### Determination of the strain along [010] under uniaxial stress that sets the transverse strain of WP2 (Cmc2_1)

Question: at which strain along [010] under uniaxial stress does the transverse strain of WP2 (Cmc2_1) reach -0.345 %, within 0.040 %? Calculations with PET-MAD-S 1.6 in UPET are used to answer it. Only the settings -2, -1, +1 and +2 % are accessible to the calculations.

The first run, at +1 %, gives -0.225 %. The current value is too high. Since a crystal that is stretched in one direction usually shrinks across it, the next run moves to +2 %, which gives -0.442 %. The target of -0.345 % lies between the results for +1 % and +2 %, two neighbouring settings, but neither result is within the tolerance. The search ends without a match. The closest result is -0.442 %, from +2 %. A straight line between the two results reaches -0.345 % at about +1.6 %.